# Target mean nearest-neighbour distance for ZnTe (zinc blende): a search over biaxial strain in the (001) plane

The question addressed is which biaxial strain in the (001) plane gives ZnTe (zinc blende) a mean nearest-neighbour distance of 2.6649 Å to within 0.0020 Å. The answer comes from a series of PBE calculations in GPAW. Runs are possible only at the following settings: -1.2, 0, +1.2 and +2.4 %.

The first run, at +2.4 %, gives 2.6890 Å. The latest result is too high. The next setting is taken from the side indicated by the fact that stretching a crystal usually moves its atoms apart, so the search proceeds to +1.2 %, where the value is 2.6787 Å.

From the last two points, a linear estimate places the target at roughly -0.4 %. The run at 0 %, the closest setting on offer, returns 2.6687 Å. The direction of the last step was right but its size was too small, so -1.2 % is tried next and gives 2.6588 Å. No available setting meets the tolerance. The target of 2.6649 Å lies between the results of the neighbouring settings -1.2 % and 0 %, but both miss it by too much. Of the two, 0 % comes closest with 2.6687 Å, and linear interpolation places the target at roughly -0.5 %.